We look for the pressure that brings the lattice parameter c of HfSnSO2 (P4/mmm) to 5.12 Å within 0.01 Å, calculating with r2SCAN in VASP. The possible settings for a run are limited to 0, 2, 4 and 6 GPa, so the answer has to be found among these values.

Run 1 is made at 4 GPa. It gives 5.08 Å. Because pressure usually shortens the lattice parameters, a result that is too low tells us which side to search next. The protocol takes 0 GPa and obtains 5.16 Å.

The last two runs, joined by a straight line, point to roughly 2.0 GPa. The closest setting that can be used is 2 GPa, and it yields 5.12 Å. At 2 GPa, with 5.12 Å, the target is met, after three runs in total.